Search over biaxial strain in the (001) plane for a target volume per atom of Ga2CuAgSe4 (I-4)

The question addressed is at which biaxial strain in the (001) plane the volume per atom of Ga2CuAgSe4 (I-4) reaches 24.50 Å³, within 0.03 Å³. This is answered by SevenNet-l3i5 calculations in SevenNet. Only the settings -2, -1, 0, +1 and +2 % are available for the runs.

A first run was made at +1 %, giving 24.36 Å³.
Because stretching a crystal usually gives it more volume, a value that is too low indicates on which side the next setting should lie. The run is therefore made with +2 %. It gives 24.51 Å³.
This agrees with the target of 24.50 Å³ within the tolerance. The search is therefore completed, after two runs.
The setting that would give exactly 24.50 Å³ is estimated at about +1.93 % by interpolation between the runs.